## Looking through crystals of three elements for the right band gap

The task here is to pick out, from 9 crystals of three elements, one with a band gap of 4.9 eV to within 0.1 eV. The band gap is calculated one crystal after another, using PBE0@PBE in GPAW. These runs start from structures that r2SCAN+D3(BJ) had already relaxed.

The mean atomic mass is already known for each candidate:

```
candidate	structure	mean atomic mass (u)
Ge2CO2	I-4m2	38
MoTe4Br	P-1	114
Ga2Ge4O11	P-1	36
In3Se2S	Cm	89
AuBiF4	Cmmm	80
PHF2	P2_12_12_1	17
ZrIN	Pmmn	77
In2TeSe	P3m1	109
ZrHf4Se10	C2/m	106
```

The choice leans on earlier results for crystals of three elements, where a higher mean atomic mass has mostly meant a smaller band gap.

I started with In2TeSe, which gives a band gap of 1.4 eV.

The result is below the target, so the next candidate should have a lower mean atomic mass. PHF2 has 17 u and comes out at 4.9 eV.

So this crystal is the one, and no further candidates need checking.